**Searching among crystals of space group P3m1 that contain nitrogen for a particular elastic constant C13**

Among 11 crystals of space group P3m1 that contain nitrogen, I looked for an elastic constant C13 of 207 GPa to within 5 GPa, calculating one candidate at a time with PET-OMAD-S in UPET 0.3.1.

Earlier calculations already give the formation energy of each candidate, and I have collected them in the table below.

| candidate | formation energy (eV/atom) |
|---|---|
| ScGa3In2N6 | -0.54 |
| ScAl4GaN6 | -1.35 |
| ZrW2N3 | -0.49 |
| Al2Ga4P3N3 | -0.48 |
| ZrHfNbN3 | -1.70 |
| Al3P2N | -0.59 |
| ScBN2 | -0.84 |
| Al2InB3N6 | -0.68 |
| YGaBiN3 | -0.37 |
| AlWN2 | -0.77 |
| Zr2HfTaN4 | -1.78 |

For crystals of space group P3m1 that contain nitrogen, earlier results show a clear tendency: a higher formation energy mostly comes with a lower elastic constant C13. I let this guide the choice.

1. First up is YGaBiN3, with an elastic constant C13 of 81 GPa.
2. That is too low, so next comes a crystal with a lower formation energy: ZrHfNbN3, with -1.70 eV/atom. It gives 203 GPa.

That value is what I was looking for, so the search ends with this crystal.